I want to find the pressure at which In2NiAg (P3m1) has a mean nearest-neighbour distance of 2.6052 Å, within 0.0030 Å. For this, I run PBEsol calculations in VASP 6.6.1. My calculations are restricted to the settings 0, 4, 8, 12 and 16 GPa, so I cannot evaluate any value in between.

At 0 GPa, the first calculation yields 2.6729 Å. So far the value is too high. It is known that pressure usually brings the atoms closer together. I therefore choose 8 GPa as the next setting and obtain 2.6317 Å. The linear estimate from the last two runs is about 13.1 GPa. The closest setting is 12 GPa. It gives 2.6145 Å. From a straight line through the last two results, I expect the target near 14.2 GPa. At 16 GPa, the nearest setting I can use, the result is 2.5987 Å. Between 12 GPa and 16 GPa there is no further setting to try, and the target of 2.6052 Å falls between their results. Neither is within the tolerance. Closest: 16 GPa, giving 2.5987 Å. Linear estimate for the target: about 14.4 GPa.